At which biaxial strain in the (001) plane does the band gap of La2Ti2O7 (Cmc2_1) reach 3.064 eV, within 0.020 eV? We answer this with r2SCAN calculations in VASP. Only the settings 0, +1, +2 and +3 % are available for runs.

A first run at 0 % yields 3.300 eV. +2 % is tried next and gives 3.067 eV. It was the only direction left, because the first run used an extreme setting and its value was too high. With this result inside the tolerance, the search is complete.